Target: a band gap of 0.83 eV, within 0.03 eV. Candidates: 8 crystals that contain germanium. Each is calculated in turn with r2SCAN, using the unnamed code.

The formation energy of each candidate is known from earlier calculations and listed below.

| candidate | structure | formation energy (eV/atom) |
|---|---|---|
| Ti4Ni3PtGe4 | P-43m | -0.792 |
| NiPd3Ir4Si5Ge3 | Pm | -0.541 |
| CdGeAsP | R3m | 0.038 |
| AgGeBO4 | I-4 | -1.696 |
| OsGe | P2_13 | 0.122 |
| TiNbSi3Ge | C2 | -0.476 |
| Co2SiGe | P2_1 | -0.237 |
| MgAg2GeSe2S2 | Fmm2 | -0.586 |

Since earlier results for crystals that contain germanium mostly pair a higher formation energy with a smaller band gap, the search is guided by the formation energy.

1. AgGeBO4 is calculated first and gives 2.27 eV.
2. The value exceeds the target, so the choice moves to a higher formation energy. MgAg2GeSe2S2 (-0.586 eV/atom) gives 0.83 eV.

That is the crystal we were looking for, found after two runs.